# A search of crystals of space group R-3m for a given minimum optical phonon frequency

Among 9 crystals of space group R-3m, which has a minimum optical phonon frequency of 40 cm⁻¹, within 6 cm⁻¹? We calculate the minimum optical phonon frequency for one candidate after another with PBEsol in VASP.

The table lists the bulk modulus of every candidate, taken from earlier calculations.

| candidate | bulk modulus (GPa) |
|---|---|
| Si3Ge3N8 | 272.19 |
| TlSbTe2 | 36.65 |
| TiCrC2 | 309.27 |
| CaMgO2 | 132.49 |
| Sc3Zn2GaO8 | 165.25 |
| Li6BiSb | 32.07 |
| K4PdPt | 14.68 |
| NaYF4 | 54.89 |
| KN3 | 18.17 |

Earlier results for crystals of space group R-3m show that those with a higher bulk modulus mostly have a higher minimum optical phonon frequency. This guides the choice of the next candidate.

Start with NaYF4. The result is 103 cm⁻¹.

The result exceeds the target. We therefore choose K4PdPt, whose bulk modulus is lower (14.68 GPa), and obtain 37 cm⁻¹.

The result meets the target of 40 cm⁻¹, so this is the crystal that was looked for.